Si (P6_3/mmc), minimum direct gap. Want 1.984 eV, within 0.010 eV. Will scan thickness of a hydrogen-capped film with (0001) faces. HSE06 calculations in Quantum ESPRESSO. Note on geometry. Relaxed earlier with PBE, a different method. We can compute at 9.5, 12.7, 15.9 and 19.1 Å and at no other settings.

Started at 19.1 Å. Result: 1.848 eV.

The value from the first run was too low. That run was already at an end of the available settings. So the search moves to the one side left. Next is 15.9 Å, with 1.897 eV.

Good direction. Not enough. Tried 12.7 Å: 1.982 eV.

Close enough to 1.984 eV. Search done after three runs.